### Searching over pressure for a target electronic permittivity in GaN (zinc blende)

I looked for the pressure at which GaN (zinc blende) has an electronic permittivity of 5.70, allowing 0.01 either way, and used PBE in Quantum ESPRESSO for every run. All structures come from an earlier relaxation with PBEsol, and I used them as they were. The available settings are 0, 2, 4, 6 and 8 GPa. No runs are possible between or beyond these values.

The first run, at 4 GPa, gave 5.80. The value is too high, and one run alone does not show the direction. A second run at 6 GPa gave 5.75. Following a straight line through the last two runs leads to about 8.0 GPa. The nearest available setting, 8 GPa, gave 5.70. Since this lies within the tolerance, no further runs were needed. The search took three runs in total.

All runs mentioned so far are listed below in the order in which they were run.

| pressure (GPa) | electronic relative permittivity |
|---|---|
| 4 | 5.80 |
| 6 | 5.75 |
| 8 | 5.70 |